Finding the biaxial strain in the (001) plane that gives ZrTiWSi6 (P2) a chosen strain normal to the plane

What biaxial strain in the (001) plane gives ZrTiWSi6 (P2) a strain normal to the plane of 0.8 %, within 0.1 %? PET-OMAD-S calculations in UPET 0.3.1 provide the answer. The choice is limited to -1.5, -0.75, +0.75 and +1.5 %, since runs are possible only there.

At +1.5 %, the first run gives −0.7 %.

So far the result is too low, and a crystal that is stretched in a plane usually gets thinner across it. The search therefore continues with −0.75 %, giving 0.4 %.

The last two runs, joined by a straight line, point to about −1.57 %. At −1.5 %, the nearest available setting, the value is 0.8 %.

That is close enough to 0.8 %. The search needed three runs in all.